The question here is at which pressure the band gap of ZnS (zinc blende) reaches 3.52 eV, within 0.02 eV. I answered it with G0W0@PBE calculations in VASP. Before these calculations, I relaxed the crystal structures with PBEsol. I could run the calculations only at the following settings: 0, 2.5, 5, 7.5 and 10 GPa.

My first calculation was made at 0 GPa and gave 3.39 eV. Since the first result, taken at the outermost setting, was too low, only one direction was left to explore. The next run used 5 GPa and returned 3.66 eV. According to a linear estimate, the target lies at about 2.4 GPa. The run at 2.5 GPa, as close to this as the settings allow, gave 3.53 eV. The result meets the target of 3.52 eV within the tolerance, which ended the search after three runs.

For reference, every run mentioned in this article appears in the table below, in the sequence in which it was made.

```
pressure (GPa)  band gap (eV)
0                        3.39
5                        3.66
2.5                      3.53
```